We want to find the pressure at which CuI (zinc blende) has a maximum zone-centre phonon frequency without LO shift of 140.45 cm⁻¹, give or take 3.00 cm⁻¹. To find it, we run PBE calculations in VASP. The available settings are limited to 0, 2, 4 and 8 GPa.

Our first try is at 0 GPa, which gives 121.38 cm⁻¹. The first run already used a setting at one end of the range, and its result came out too low. That leaves only the settings on one side, so the next run uses 4 GPa, which gives 155.49 cm⁻¹.

A straight line through the last two runs reaches the target at about 2.2 GPa. The nearest setting available is 2 GPa, which gives 140.80 cm⁻¹. This is close enough to the target, and no further runs are needed.